Among 15 crystals of space group Cm that contain sulfur, one with an effective electron mass of 0.10 mₑ, within 0.01 mₑ, is sought. Each candidate gets its own LDA calculation in SIESTA.

Earlier calculations give the minimum direct gap of every candidate:

| candidate | minimum direct gap (eV) |
|---|---|
| CdZnS2 | 1.57 |
| ZnPb3Se2S2 | 1.30 |
| AlGaS3 | 1.23 |
| Mg3Zn3Se5S | 1.75 |
| Mg4TeSe2S | 2.02 |
| GaInSeS | 1.26 |
| CaMg2CdS4 | 2.66 |
| Cd4TeSe2S | 0.46 |
| Ga3Se2S | 0.94 |
| Ga3In3Se4S2 | 0.51 |
| MgPb3Se2S2 | 1.08 |
| Ga2In2SeS3 | 0.84 |
| Zn4TeSe2S | 1.08 |
| In3Se2S | 0.32 |
| Zn4TeS3 | 0.99 |

In crystals of space group Cm that contain sulfur, minimum direct gap is a useful guide, since earlier results mostly pair a larger minimum direct gap with a larger effective electron mass.

In3Se2S is calculated first and gives 0.07 mₑ. To raise the result, the next crystal has a larger minimum direct gap: Cd4TeSe2S, at 0.46 eV. Its calculation gives 0.06 mₑ. Against the rule of thumb, Cd4TeSe2S moved the result away from the target. So the minimum direct gap is not the only factor. Searching on. Since the value is too low, Ga3In3Se4S2 is tried next for its larger minimum direct gap of 0.51 eV. It gives 0.09 mₑ. Close enough to 0.10 mₑ, so this crystal is the one looked for.